The volume per atom of ZnSnO3 (R3c) is to be brought to 11.305 Å³, within 0.006 Å³, by choosing the strain along [0001] under uniaxial stress. Calculations use PBEsol in the unnamed plane-wave code. Only the settings 0, +0.75, +1.5 and +2.25 % are available for calculation.

The search starts at 0 %, which gives 11.268 Å³. The search has so far given a value that is too low. We used the fact that stretching a crystal usually gives it more volume to choose the next setting. That setting is +1.5 %. The result is 11.347 Å³. The last two runs, joined by a straight line, point to about +0.70 %. The closest available setting, +0.75 %, gives 11.307 Å³. The target is met within the tolerance. The search ends with this run.